## Searching among films with (010) faces that contain selenium for a prescribed surface energy

The surface energy is to be calculated, candidate by candidate, for 9 films with (010) faces that contain selenium until one matches 0.195 J/m² within 0.009 J/m². All runs use MACE-MPA-0 in MACE 0.3.16.

The candidates and their mean nearest-neighbour distance, as obtained in earlier calculations, are:

| candidate | crystal structure | film | mean nearest-neighbour distance (Å) |
|---|---|---|---|
| CdSn2Te2Se(010) | P2_1/m | 6.6 Å | 2.8070 |
| Sn3Te2Se(010) | C2/m | 13.1 Å | 2.9213 |
| Pb6Se5S(010) | C2/m | 13.1 Å | 2.8929 |
| GaCuTeSe(010) | Cc | 8.3 Å | 2.4506 |
| Zn3CdHg2Se6(010) | Cm | 6.3 Å | 2.4975 |
| Zn2CdSe3(010) | Imm2 | 12.5 Å | 2.4921 |
| Fe3Se4(010) | C2/m | 6.8 Å | 2.2927 |
| ZnBe3TeSe2S(010) | Cm | 7.6 Å | 2.1694 |
| Cu2GeSe3(010) | Cc | 5.9 Å | 2.3932 |

The choice of the next candidate follows a trend seen in earlier results for films with (010) faces that contain selenium: a larger mean nearest-neighbour distance mostly accompanies a lower surface energy.

First, GaCuTeSe(010) is calculated, yielding 0.307 J/m².

This is too high, so a crystal with a larger mean nearest-neighbour distance follows: CdSn2Te2Se(010), with 2.8070 Å. It gives 0.286 J/m².

The result exceeds the target. We turn to Sn3Te2Se(010), whose mean nearest-neighbour distance is larger at 2.9213 Å, and obtain 0.197 J/m².

This is the crystal sought, and the search ends after three runs.